Target: a bulk modulus of 82.1 GPa, within 5.0 GPa, from a pool of 12 crystals of three elements. Each run covers one candidate, using WC in SIESTA 5.4.2. The table below lists the mean nearest-neighbour distance for each candidate, as known from earlier calculations.

```
candidate,structure,mean nearest-neighbour distance (Å)
CdHg3Se4,P-43m,2.6595
Pb4Se3S,Pm-3m,3.0500
HfWO5,Pmma,1.9163
MgSn3Se4,Pm-3m,2.9548
MgAuF3,cubic perovskite,2.1334
Ga2SbAs,P3m1,2.5265
ZnCd3O4,P-43m,2.0607
Li2ZrF6,P-31m,2.0246
Mg3HgF8,C2/m,2.0287
GaAlP2,P-4m2,2.3747
LuYN2,P4/mmm,2.3967
MgGeAs2,I-42d,2.5054
```

Among crystals of three elements, a larger mean nearest-neighbour distance has mostly gone with a lower bulk modulus in earlier results, and the search uses this as a guide.

We start with Ga2SbAs, which gives 57.6 GPa. Since the result falls short, the next pick has a smaller mean nearest-neighbour distance: GaAlP2 at 2.3747 Å, yielding 83.0 GPa. This crystal is the one sought, so the search ends after two runs.